In this example we ask which of 9 gallium-doped crystals has a substitution energy of 2.6 eV, within 0.1 eV. The substitution energy is calculated for one candidate at a time, using SevenNet-0 in SevenNet 0.13.0.

The table below lists the change in volume per atom of each candidate, as known from earlier calculations.

```
candidate  crystal structure                      defect  change in volume (%)
Al12CuRu                Amm2  Ga-doped, cell of 56 atoms                   0.4
MgCuO2                P2_1/m  Ga-doped, cell of 32 atoms                   0.1
GeSn             zinc blende  Ga-doped, cell of 32 atoms                  -1.8
Si3N4                  I-43d  Ga-doped, cell of 28 atoms                   2.2
Si3Sn                  P-4m2  Ga-doped, cell of 32 atoms                  -1.1
RhSn2                 I4/mcm  Ga-doped, cell of 24 atoms                  -1.2
Al2PbO4                 Ama2  Ga-doped, cell of 42 atoms                   0.6
MgCdS2                  R-3m  Ga-doped, cell of 28 atoms                  -0.9
V6FeNi                  Pm-3  Ga-doped, cell of 32 atoms                   1.6
```

Earlier results for gallium-doped crystals show that those with a larger change in volume per atom mostly have a higher substitution energy. We use this trend to guide our choice.

1. For the first run we choose Ga-doped Si3Sn, and obtain -0.3 eV.
2. The result lies below the target. We therefore turn to Ga-doped V6FeNi, which has a larger change in volume per atom of 1.6 %, and obtain 0.2 eV.
3. The result falls short of the target. Following the rule of thumb, we move to a larger change in volume per atom and calculate Ga-doped Si3N4, whose change in volume per atom is 2.2 %. The result is 2.6 eV.

This crystal meets the target within the tolerance, which concludes the search.